Using MACE-MPA-0+D3(BJ) in MACE, the bulk modulus was computed candidate by candidate to find, among 9 crystals that contain magnesium, one at 58 GPa within 5 GPa.

The following table lists the candidates together with their mean nearest-neighbour distance, taken from earlier calculations.

```
candidate            mean nearest-neighbour distance (Å)
MgZn2CdO4 (Amm2)                                   2.000
MgAl3GaCdO8 (R3m)                                  1.950
MgZnAl4O8 (F-43m)                                  1.927
MgS (rock salt)                                    2.571
Mg3Zn4CdO8 (Pm)                                    1.987
MgZn2Sn3O6 (Pm)                                    2.035
Mg6SiSn2 (Immm)                                    2.767
MgAl2Ga2CdO8 (Imm2)                                1.957
MgTe (rock salt)                                   2.939
```

Candidates were chosen according to earlier findings for crystals that contain magnesium, in which a larger mean nearest-neighbour distance mostly accompanied a lower bulk modulus.

1. The search started with MgZnAl4O8 and obtained 204 GPa.
2. As the result was too high, MgTe followed, with a larger mean nearest-neighbour distance of 2.939 Å. It gave 47 GPa.
3. A straight line through the last two results placed the target at a mean nearest-neighbour distance of about 2.868 Å. Of the remaining candidates, Mg6SiSn2 came closest, with 2.767 Å, and gave 55 GPa.

This crystal was therefore identified as the one sought, and the search ended after three runs.